The density of Nb2O5 (Pmmn) as a function of strain along [001] under uniaxial stress

The goal is a density of 4.485 g/cm³ for Nb2O5 (Pmmn), within 0.006 g/cm³. We vary the strain along [001] under uniaxial stress and calculate with PBEsol in VASP. Calculations are available only at -2, -1, 0, +1 and +2 %.

We start at 0 %. This gives 4.547 g/cm³.

Because stretching a crystal usually lowers its density, a result that is too high points to +1 %. That setting gives 4.517 g/cm³.

The last two runs suggest, by a straight line, about +2.1 %. The closest setting we can use is +2 %. It yields 4.487 g/cm³.

The result lies within the tolerance. The search ends after three runs.

The following table gives every run in sequence.

<table>
<tr><th>strain (%)</th><th>density (g/cm³)</th></tr>
<tr><td>0</td><td>4.547</td></tr>
<tr><td>1</td><td>4.517</td></tr>
<tr><td>2</td><td>4.487</td></tr>
</table>